For ZnNi (P4/mmm), the transverse strain depends on the strain along [110] under uniaxial stress. The aim is a transverse strain of -0.37 %, within 0.04 %. We calculate it with PBE in VASP 6.6.1. The choice of setting is limited. A run can be made at -1, -0.5, +0.5 and +1 % only.

At -0.5 %, the starting point, the value is 0.20 %.

So far the result is too high. It is known that a crystal that is stretched in one direction usually shrinks across it. The search therefore moves to +1 %. The value there is -0.38 %.

This is within the tolerance. No further run is needed.

An interpolation between the runs places the exact value of -0.37 % at about +0.974 %.